How the volume per atom of ReO3 (ReO3 type) depends on strain along [110] under uniaxial stress

We want the strain along [110] under uniaxial stress at which ReO3 (ReO3 type) has a volume per atom of 13.179 Å³, give or take 0.006 Å³. I used PBEsol in SIESTA 5.4.2 to find it. At the moment the only settings I can compute are -2.25, -1.5, -0.75 and 0 %.

At 0 %, the first result is 13.262 Å³. The current value is too high. The relevant fact here is that stretching a crystal usually gives it more volume. Following it, the next setting is -0.75 %. That run gives 13.231 Å³. From the last two runs, a linear estimate gives about -2.01 %. The closest available choice is -2.25 %. The result there is 13.167 Å³. The target is bracketed by -2.25 % and -0.75 %. A run at -1.5 %, between the two, gives 13.199 Å³. The search ends without a match. The results for -2.25 % and -1.5 % bracket 13.179 Å³, and there is no setting between these two. Still, neither is close enough. I would report -2.25 %, which gives 13.167 Å³ and is the closer of the two. A linear estimate puts the crossing at about -1.97 %.